Setting the minimum direct gap of Mg2SeS (P-4m2) through the biaxial strain in the (001) plane

For Mg2SeS (P-4m2), we look for the biaxial strain in the (001) plane giving a minimum direct gap of 4.154 eV, accepting results within 0.010 eV. The calculations use G0W0@PBEsol in VASP. The crystal structures were relaxed beforehand with PBE. Calculations can be carried out only at 0, +1.2, +2.4 and +3.6 %, so any answer is restricted to these settings.

The search begins with a run at 0 %. The result is 4.192 eV. The first run used a setting at the end of the available range, and its result was too high. Only settings on one side therefore remain, and the next to try is +2.4 %, which gives 4.127 eV. The last two runs, joined by a straight line, point to about +1.4 %. Running at the nearest available setting, +1.2 %, gives 4.190 eV. No setting meets the tolerance. The target of 4.154 eV lies between the results for the neighbouring settings +1.2 % and +2.4 %, but neither is close enough. The nearer is +2.4 %, at 4.127 eV. A straight line between the two results reaches the target at about +1.9 %.